**The mean nearest-neighbour distance of PdTe2 (CdI2 type) as a function of pressure: locating a target value**

Using PBEsol in GPAW, we search for the pressure at which the mean nearest-neighbour distance of PdTe2 (CdI2 type) equals 2.6597 Å, give or take 0.0020 Å. Since calculations could be done at 0, 1.5, 3 and 6 GPa only, the question must be answered among these values.

The search opens with a run at 1.5 GPa, which gives 2.6839 Å. With the value too high, the relevant fact is that pressure usually brings the atoms closer together. Accordingly the next run uses 3 GPa, giving 2.6753 Å. A linear estimate based on the last two results gives about 5.7 GPa. The closest setting available is 6 GPa, and there the result is 2.6585 Å. The result is therefore acceptable and no further runs are needed.